# Which of the crystals of space group I4/mmm meets a volume per atom target

Target volume per atom 13.53 Å³, tolerance 0.80 Å³, among 11 crystals of space group I4/mmm. Calculations one candidate at a time, BLYP+D3(BJ) in VASP.

The mean atomic mass is already known for each candidate:

| candidate | mean atomic mass (u) |
|---|---|
| SiO2 | 20.03 |
| TiH2 | 16.63 |
| TlF | 111.69 |
| HfH3 | 45.38 |
| CsAuBr3 | 113.92 |
| BaO2 | 56.44 |
| Cu | 63.55 |
| WSi2 | 80.00 |
| In | 114.82 |
| Sn | 118.71 |
| Sb | 121.76 |

Among crystals of space group I4/mmm, those with a higher mean atomic mass have mostly had a larger volume per atom in earlier results. The choice follows this trend. The first candidate, Cu, gives 11.21 Å³. A higher mean atomic mass should raise the result. Candidate WSi2 (80.00 u) gives 13.30 Å³. This crystal meets the target within tolerance, found after two runs. End of search.